At which share of Hg replaced by Mg does the mean nearest-neighbour distance of CdHg3Te3S (Pmm2) come to 2.74 Å, within 0.01 Å? This is answered by PBE calculations carried out in VASP. Calculations can be carried out only at 0, 33.3, 66.7 and 100 %.

Starting at 100 %, the result is 2.66 Å. The opening run at the outermost setting gave too low a value. The search was accordingly continued on the only side left, with 33.3 %, for which 2.70 Å was obtained. The direction was right, but the change was too small. At 0 %, further on, 2.74 Å is obtained. The target of 2.74 Å is thus met within the tolerance, and the search is concluded after three runs.